For Zr3HfC2N2 (Cm), the biaxial strain in the (100) plane giving a mean nearest-neighbour distance of 2.298 Å (within 0.002 Å) is determined by PBE calculations in VASP. Calculations are available only at -1.5, -0.75, 0, +0.75 and +1.5 %.

At 0 %, the first run yields 2.306 Å. The current value is too high, and stretching a crystal usually moves its atoms apart. The search therefore moves to −1.5 %, which yields 2.289 Å. A linear estimate from the last two runs gives about −0.71 %. The closest setting available is −0.75 %, which yields 2.297 Å. With the target of 2.298 Å met within tolerance, no further run is needed. The search took three runs.